This section identifies which of 14 films that contain tin reaches a surface energy of 0.644 J/m² to within 0.040 J/m². Each candidate is calculated in turn with LDA in the unnamed plane-wave code.

For each candidate, the mean nearest-neighbour distance from earlier calculations is given below.

\begin{tabular}{lrrr}
\hline
candidate & crystal structure & film & mean nearest-neighbour distance (Å) \\
\hline
MoSn2(0001) & P6\_222 & 12.3 Å & 2.75 \\
BaGe2Sn(001) & Cmcm & 10.4 Å & 2.83 \\
CdSnTe2(11-20) & R-3m & 4.3 Å & 2.79 \\
Ni3Sn2Sb2(001) & C2/m & 5.0 Å & 2.53 \\
Si3GeSnC3(11-20) & P3m1 & 5.0 Å & 1.91 \\
SnSiO4(010) & Cmmm & 15.9 Å & 1.83 \\
Cu2AgSn(010) & P2\_1/m & 6.5 Å & 2.60 \\
Cu2SnS3(010) & Cc & 11.3 Å & 2.25 \\
Sr2HfSnO6(100) & I4/m & 8.5 Å & 2.08 \\
SiSn2C(11-20) & R3m & 5.8 Å & 2.09 \\
NiAuSn8(010) & C222 & 11.4 Å & 2.66 \\
MgSnTeS(11-20) & R3m & 10.1 Å & 2.59 \\
MgSnN2(11-20) & R3m & 8.4 Å & 2.00 \\
Si3Ge3Sn2C2(11-20) & R3m & 7.4 Å & 2.12 \\
\hline
\end{tabular}

Earlier results for films that contain tin show that those with a larger mean nearest-neighbour distance mostly have a lower surface energy. This guides the choice of candidates.

1. The first candidate is SiSn2C(11-20), with a calculated surface energy of 0.839 J/m².
2. To lower the result, we select Cu2SnS3(010), with a larger mean nearest-neighbour distance of 2.25 Å. Its value is 0.628 J/m².

This crystal is therefore the one sought, found after two runs.